The 11 films that contain aluminium considered here are calculated one at a time with rev-vdW-DF2 in VASP 6.6.1, until one gives an electron affinity of 2.1 eV within 0.1 eV. The crystal structures had previously been relaxed with PBEsol. For each candidate, the band gap has already been calculated. The values are as follows.

\begin{tabular}{lrrr}
\hline
candidate & crystal structure & film & band gap (eV) \\
\hline
ScAlN2(11-20) & R-3m & 9.1 Å & 0.9 \\
AlGa2As3(100) & Imm2 & 10.1 Å & 0.7 \\
Al4C3(11-20) & R-3m & 8.3 Å & 1.0 \\
Al4AsP3(010) & Cm & 7.8 Å & 1.3 \\
Al2O3(0001) & R-3c & 13.0 Å & 4.7 \\
ScAlInN3(11-20) & P3m1 & 9.4 Å & 0.4 \\
LiAlS2(11-20) & P3m1 & 11.3 Å & 2.4 \\
YAl2N3(110) & Cmc2\_1 & 15.0 Å & 1.9 \\
AlInSbP(11-20) & R3m & 10.5 Å & 0.3 \\
AlInO3(11-20) & R3c & 10.3 Å & 1.8 \\
GaAlN2(11-20) & P3m1 & 9.4 Å & 2.3 \\
\hline
\end{tabular}

Within films that contain aluminium, earlier work shows that a smaller electron affinity is mostly found together with a larger band gap, and candidates are chosen accordingly. For ScAlInN3(11-20), the first candidate, the electron affinity comes out at 4.1 eV. With the result above the target, LiAlS2(11-20) follows, having a band gap of 2.4 eV, which is larger. Its result is 3.8 eV. The result exceeds the target. The next candidate is therefore Al2O3(0001), whose band gap is larger at 4.7 eV, and it yields 2.1 eV. As the value meets the target of 2.1 eV within the tolerance, the search ends with this crystal.